For GaInTeS (Pmn2_1), the strain along [100] under uniaxial stress was sought at which the minimum direct gap equalled 1.40 eV to within 0.02 eV. The minimum direct gap was calculated with HSE06@PBE using GPAW. The calculations used structures that had previously been relaxed with PBEsol. No settings other than -1.5, 0, +1.5 and +3 % could be used for the runs.

A first calculation was carried out at 0 % and gave 1.54 eV.

The value was above the target. To establish the direction of change, a second run was made at +3 %, and it gave 1.29 eV.

From a linear estimate based on the last two runs, the target was expected at about +1.7 %. The next run, at +1.5 %, gave 1.41 eV.

This value satisfied the tolerance set for the target, and the search finished after three runs in total.